At which pressure does the density of KI (rock salt) reach 3.51 g/cm³, to within 0.05 g/cm³? Calculations with SCAN in VASP 6.6.1 answer this. The available settings are 0, 2, 4, 6 and 8 GPa, and no others.

At 0 GPa, the first calculation gives 3.13 g/cm³.

So far the result is too low. It is known that pressure raises the density. The search therefore moves to 2 GPa, which gives 3.51 g/cm³.

That meets the target of 3.51 g/cm³ within the tolerance, so no further runs are needed.